The question was which of 12 crystals of three elements has a net spin moment per atom of 0.281 μB, within 0.040 μB. I calculated the net spin moment per atom one candidate at a time with LAK in VASP. Relaxation of the structures was done earlier, with PBE.

I have listed the density of states near the Fermi level for every candidate below, as known from earlier calculations.

| candidate | DOS within 0.2 eV of the Fermi level (states/eV per atom) |
|---|---|
| ZrVN2 (P4/mmm) | 0.35 |
| TiAl2Co2 (I4/mmm) | 0.74 |
| Fe2CoCu (P2/m) | 0.63 |
| NdSn2Pb (P4/mmm) | 0.91 |
| AlCoRu (I4mm) | 0.60 |
| Co3Rh2Ru (P3m1) | 0.93 |
| NbMoO5 (Amm2) | 0.11 |
| Co4Si3Ge (Pm) | 0.25 |
| Co2NiPd (P-6m2) | 0.96 |
| Sr2RuO4 (I4/mmm) | 0.18 |
| Ti4CrC5 (R-3m) | 0.24 |
| FePtP (P-62m) | 0.32 |

Among crystals of three elements, a higher density of states near the Fermi level has mostly gone with a larger net spin moment per atom in earlier results. That steered which candidate I picked next.

First up was Ti4CrC5, with a result of 0.166 μB.

That is too low, so the next candidate needed a higher density of states near the Fermi level: FePtP, with 0.32 states/eV per atom. It gave 0.996 μB.

A linear estimate from the last two results gives a density of states near the Fermi level of about 0.25 states/eV per atom. The nearest candidate still left was Co4Si3Ge (0.25 states/eV per atom), which gave 0.282 μB.

This one fits, and the search ended after three runs.